Identifying a crystal with the target minimum optical phonon frequency among crystals of space group R-3

Candidates from 9 crystals of space group R-3 are calculated one by one with r2SCAN in the unnamed plane-wave code until one has a minimum optical phonon frequency of 13 cm⁻¹ within 3 cm⁻¹. Earlier calculations give the following values of mean nearest-neighbour distance for the candidates.

| candidate | mean nearest-neighbour distance (Å) |
|---|---|
| ScAl3O6 | 1.879 |
| Al3InO6 | 1.888 |
| LiNbO3 | 1.936 |
| MnCoF6 | 1.842 |
| SrHfO3 | 2.131 |
| Lu2CdSiO6 | 1.922 |
| CdSiO3 | 1.864 |
| Al3GaO6 | 1.858 |
| NbGaCl6 | 2.443 |

For crystals of space group R-3, earlier results indicate that the minimum optical phonon frequency is mostly lower where the mean nearest-neighbour distance is larger. This guides the choice.

First, MnCoF6 is calculated, giving 130 cm⁻¹.

Since the result is too high, we turn to a larger mean nearest-neighbour distance and take NbGaCl6 (2.443 Å). It gives 14 cm⁻¹.

This is the crystal sought, and the search ends.